Finding the biaxial strain in the (100) plane that gives MgTi2O5 (Cmcm) a chosen density

At which biaxial strain in the (100) plane does the density of MgTi2O5 (Cmcm) come to 3.642 g/cm³, within 0.008 g/cm³? This is answered with rigid-ion Morse in LAMMPS. Runs are available only at -2, -1, 0, +1 and +2 %.

A first run is made at 0 %. The result is 3.564 g/cm³. So far the value is too low. It is known that stretching a crystal usually lowers its density. The search therefore moves to −1 %, which gives 3.606 g/cm³.

By a linear estimate from the last two runs, the target lies at about −1.9 %. The next run is at −2 %, the closest setting. It gives 3.647 g/cm³. This lies close enough to the target of 3.642 g/cm³. The search stops after three runs.